Target: a band gap of 1.621 eV, with a tolerance of 0.100 eV. Candidates: 14 crystals of space group R3. Each is calculated in turn with PBEsol in Quantum ESPRESSO.

From earlier calculations, the formation energy of each candidate is already known:

```
candidate,formation energy (eV/atom)
Co7NiSi8,-0.69
Mg2TiGeSe6,-0.80
GaIn2BiO6,-1.55
Ga2InSb3,-0.08
KLiTaNbSe6,-0.74
Co3PdSi4,-0.58
Al2GaInS6,-0.83
V2InTlO6,-1.60
LiAgBi2O6,-0.88
LiNb2HO6,-2.26
Nb2PbO6,-2.43
Ti2AlGaO6,-2.64
Mg2TiSnO6,-2.57
Na3LiNb4O12,-2.58
```

The choice is guided by earlier results for crystals of space group R3, where a higher formation energy mostly went along with a smaller band gap.

1. The calculation for V2InTlO6, our first candidate, gives a band gap of 1.982 eV.
2. That result is too high, so a crystal with a higher formation energy comes next: GaIn2BiO6, whose formation energy is -1.55 eV/atom. It gives 1.662 eV.

That matches the target within the tolerance. This crystal is the one we were looking for.